The search is for a crystal among 11 crystals of space group P4mm whose maximum zone-centre phonon frequency without LO shift is 349.59 cm⁻¹, within 10.00 cm⁻¹. Candidates are calculated one at a time with PBEsol in GPAW.

The bulk modulus of every candidate is known from previous calculations and is collected in the following table.

| candidate | bulk modulus (GPa) |
|---|---|
| NbWSi3Ge | 199 |
| K2Ag2TeSe | 29 |
| Y2ScInN4 | 174 |
| AlGaAu | 101 |
| NaSr2SiI | 14 |
| WMoSi2Ge2 | 206 |
| MnCr3AlGa | 212 |
| Na2Ag2TeSe | 37 |
| Li2Ag2TeSe | 43 |
| TiAlIrRu | 239 |
| K2Mg2SbP | 28 |

The choice of candidates rests on earlier results for crystals of space group P4mm: in these, a higher bulk modulus usually comes with a higher maximum zone-centre phonon frequency without LO shift.

Y2ScInN4 is taken first, with a result of 606.54 cm⁻¹. The result is too high. The next candidate therefore has a lower bulk modulus: NaSr2SiI, at 14 GPa, which gives 278.13 cm⁻¹. By a linear estimate, a bulk modulus of about 49 GPa should meet the target. Among the remaining crystals, Li2Ag2TeSe lies nearest with 43 GPa. Its result is 300.82 cm⁻¹. A linear estimate from the last two results places the target near a bulk modulus of 105 GPa. The closest remaining candidate is AlGaAu, at 101 GPa, which yields 354.27 cm⁻¹. With 354.27 cm⁻¹, AlGaAu meets the target of 349.59 cm⁻¹. The search took four runs.